The goal is to find, among 8 films with (010) faces that contain fluorine, one with an ionisation energy of 6.589 eV to within 0.100 eV. We compute the ionisation energy candidate by candidate, using HSE06@PBE in GPAW. These calculations start from structures relaxed earlier with another method, namely PBE. So we start from what earlier calculations give for the band gap of each candidate:

| candidate | crystal structure | film | band gap (eV) |
|---|---|---|---|
| Cs4RbF5(010) | C2/m | 6.4 Å | 5.77 |
| Al4As3F3(010) | Cm | 5.9 Å | 1.92 |
| Na3Ag2F5(010) | Immm | 9.7 Å | 3.34 |
| BaCa2F6(010) | Immm | 11.7 Å | 7.30 |
| BaF2(010) | Pnma | 8.2 Å | 7.76 |
| MgZnF4(010) | Cmmm | 13.5 Å | 6.38 |
| CaMgF4(010) | Cmmm | 14.3 Å | 7.96 |
| CaF2(010) | Pnma | 7.3 Å | 8.65 |

So for films with (010) faces that contain fluorine, earlier results say the band gap and the ionisation energy mostly rise together. A larger band gap tends to mean a higher ionisation energy, and we pick on that basis.

The first candidate is CaMgF4(010), and it gives 10.108 eV. That is too high, so a crystal with a smaller band gap comes next: Na3Ag2F5(010), with a band gap of 3.34 eV. It gives 6.603 eV. So the search is over, since this crystal is the one being looked for.